Candidate selection for a required ionisation energy among sheets that contain selenium

This memo sets out a search among 11 sheets that contain selenium for an ionisation energy of 5.34 eV within 0.03 eV, calculating one candidate at a time with PBE in Quantum ESPRESSO. For each candidate, the band gap from previous calculations is tabulated below.

| candidate | band gap (eV) |
|---|---|
| Bi6Te6SeS2 | 0.92 |
| ZrHfSeS5 | 0.97 |
| ZrPtSe4 | 0.22 |
| Zr2SeS3 | 0.82 |
| Zr2TeSeS2 | 0.21 |
| Y2Se3 | 2.09 |
| Pt2SnSe6 | 1.05 |
| Pt3Se4S2 | 1.49 |
| Nb2InBiSe4S4 | 0.42 |
| MnPtSe4 | 0.28 |
| PtSe2 | 1.38 |

In sheets that contain selenium, earlier calculations show the ionisation energy tending to be higher when the band gap is larger. Candidates are chosen with this in mind. We began with PtSe2, which gives 5.72 eV. Since the value is too high, the search moves to a smaller band gap and takes Zr2SeS3 (0.82 eV), which yields 6.17 eV. Zr2SeS3 went the wrong way, against the expected trend. Evidently the band gap does not decide the matter alone. Since the value is too high, the search moves to a smaller band gap and takes ZrPtSe4 (0.22 eV), which yields 5.15 eV. The last two results, joined by a straight line, point to a band gap of about 0.33 eV. MnPtSe4, with 0.28 eV, is the closest remaining candidate and gives 5.34 eV. That identifies the crystal sought. The search is complete after four runs.